Aim: to find which of 16 crystals that contain nitrogen has a band gap of 1.207 eV, within 0.100 eV. The band gap is calculated with mBJ in VASP 6.6.1, one candidate at a time. The structures used here come from an earlier relaxation carried out with PBE.

The candidates with their known mean atomic mass are as follows.

| candidate | mean atomic mass (u) |
|---|---|
| In3BN4 (Pm) | 51 |
| ScAlN2 (C2/m) | 25 |
| Mg2SiGeN4 (Pc) | 26 |
| Si2GeN4 (I-42d) | 26 |
| AlIn3N4 (P3m1) | 53 |
| TaNbN2 (Imm2) | 75 |
| Al2GaBN4 (Pmm2) | 24 |
| Al2GaN3 (P-3m1) | 28 |
| Sc2AlN3 (Immm) | 26 |
| Zr3HfSi2N8 (Pm) | 44 |
| Y2ScAlN4 (I4/mmm) | 38 |
| ScAlGaN3 (I4mm) | 31 |
| ZnSiN2 (Pna2_1) | 30 |
| Sc4InN5 (I4/mmm) | 36 |
| Ga2InN3 (P3m1) | 49 |
| YScInN3 (Imm2) | 48 |

Earlier results for crystals that contain nitrogen show that those with a higher mean atomic mass mostly have a smaller band gap. This guides the choice of candidates.

Candidate 1: TaNbN2. Result: 0.641 eV. Too low. Moving to a lower mean atomic mass, the search takes AlIn3N4, whose mean atomic mass is 53 u, and obtains 1.169 eV. The result matches the target of 1.207 eV, so this crystal is the one looked for, found after two runs.